**Finding the shear strain between [110] and [001] at which PtSnS (P2_13) reaches a target minimum direct gap**

We look for the shear strain between [110] and [001] that brings the minimum direct gap of PtSnS (P2_13) to 0.879 eV (tolerance 0.005 eV), calculating with PBEsol in VASP 6.6.1. The available settings are 0, +1.12, +2.25 and +3.38 %, and no others.

The search begins at 0 %, with a result of 0.969 eV. Too high on the first run, at the edge of the range. Only one direction is left to search. With +1.12 %, the result is 0.940 eV. A linear estimate from the last two points puts the target near +3.5 %. We run the closest available setting, +3.38 %, and get 0.878 eV. Close enough to the target of 0.879 eV. The search ends after three runs.